The goal is to find the pressure that brings the volume per atom of Zr (hcp) to 23.6 Å³, with a tolerance of 0.1 Å³. Each run is a PBE calculation in the unnamed code. Keep in mind that runs exist for -2, -1, 0, 4.2, 9, 18, 30, 45 and 60 GPa only.

The first run, at -2 GPa, gives 23.9 Å³. We move to 0 GPa, since the value so far is too high and pressure lowers the volume per atom. This run gives 23.4 Å³. Fitting a straight line through the last two runs gives about -0.8 GPa for the target. The next run is therefore at -1 GPa, the nearest available setting, and gives 23.6 Å³. This lies within the tolerance of the target, so no further runs are needed.